This section determines the strain along [001] under uniaxial stress for which the minimum direct gap of GaInN2 (Pmc2_1) is 0.457 eV within 0.004 eV. All runs use PBE in VASP. Runs are available at -1.5, -1, -0.5 and 0 % and at no intermediate or further settings.

A first run at 0 % results in 0.375 eV. The first run used a setting at one end of the available range, and the result was too low. Only settings on one side are therefore left, and -1 % was run next. It gave 0.429 eV. The straight line through the two most recent results crosses the target at about -1.52 %. At -1.5 %, the nearest setting available, the result is 0.455 eV. The result is within the tolerance, which ends the search. In total, three runs were needed.